Reaching a chosen transverse strain in PdPt3Si4 (Pm) by adjusting the strain along [100] under uniaxial stress

Using VASP at the PBEsol level, we search for the strain along [100] under uniaxial stress that brings the transverse strain of PdPt3Si4 (Pm) to -0.51 % within 0.05 %. We considered exclusively the values -1.5, -0.75, +0.75 and +1.5 %.

Initially, at +0.75 %, the value is -0.26 %.
Physical reasoning sets the next step: a crystal that is stretched in one direction usually shrinks across it. As the value is too high, the search continues at +1.5 % and obtains -0.51 %.
This value is within the tolerance, and the search stops here after two runs.